## A screen of crystals that contain indium for a given minimum direct gap

The aim is to find, among 12 crystals that contain indium, one with a minimum direct gap of 2.46 eV (tolerance 0.10 eV). Candidates are calculated one by one using r2SCAN in VASP 6.6.1.

Values of mean nearest-neighbour distance from earlier calculations are listed for every candidate below.

| candidate | mean nearest-neighbour distance (Å) |
|---|---|
| GaInCdSe4 (P222) | 2.49 |
| In2SnF6 (Fm-3m) | 2.22 |
| Al2In4Sb3P3 (Cm) | 2.57 |
| YGaInN3 (Imm2) | 2.21 |
| ScIn5N6 (P-4m2) | 2.15 |
| Ga2InAs3 (I-4m2) | 2.50 |
| YSc4In3N8 (Pm) | 2.28 |
| InBO3 (R-3c) | 1.54 |
| Al3In2BN6 (Cm) | 1.82 |
| InTlB2O6 (R-3) | 1.55 |
| Sc2Al3In2N7 (R3m) | 2.16 |
| Sr2InPO6 (P4/mmm) | 2.01 |

Earlier results for crystals that contain indium show that those with a larger mean nearest-neighbour distance mostly have a smaller minimum direct gap, and this guided the choice of candidates.

First candidate: Ga2InAs3, 0.47 eV. With the result too low, the next choice is Sr2InPO6, which has a smaller mean nearest-neighbour distance (2.01 Å). The calculation gives 2.49 eV. That matches 2.46 eV closely enough, so the search stops after two runs.